A search by effective hole mass among crystals of space group P-3m1

Among 12 crystals of space group P-3m1, we look for one that reaches an effective hole mass of 1.451 mₑ, within 0.040 mₑ, calculating each candidate with PBE in VASP 6.6.1. The crystal structures come from an earlier relaxation with PBEsol. The following table collects the band gap of the candidates, as earlier calculations give it.

```
candidate     band gap (eV)
In2AuCl3              1.071
Sr5Ta2Nb2O15          3.182
Sc2AlN3               0.361
Ba3Hf2SnO9            4.331
Ba3Hf2TiO9            2.628
Ba5Ta2Nb2O15          3.224
Hf2TiO6               1.874
Hf2SnO6               2.677
Sc2InN3               1.020
Sc2GaN3               0.775
ScInN2                0.706
Ba3ZrHf2O9            3.445
```

The choice follows a trend from earlier results for crystals of space group P-3m1: those with a larger band gap mostly have a larger effective hole mass. The search starts with Ba3Hf2TiO9, whose effective hole mass comes out as 1.168 mₑ. Since the value is too low, we choose Ba5Ta2Nb2O15, with a larger band gap of 3.224 eV. The calculation gives 1.458 mₑ. The crystal thus fulfils the condition, and the search ends after two runs.